# Tuning the volume per atom of Ga4AsP3 (Amm2) by changing the share of Ga replaced by Al

Suppose we need the volume per atom of Ga4AsP3 (Amm2) to be 21.74 Å³, to within 0.02 Å³. At which share of Ga replaced by Al does that happen? Calculations with PBE in GPAW can tell us. In this tutorial, the only settings we can run are 0, 25, 50, 75 and 100 %.

At 100 %, the first run comes out at 21.56 Å³.
Because we started at an extreme setting and the result was too low, there is only one direction left to go. Next comes 75 %, which gives 21.65 Å³.
A straight line through the last two runs reaches the target at about 50 %. The nearest available setting is 50 %, which gives 21.75 Å³.
We are now within the tolerance, which ends the search after three runs.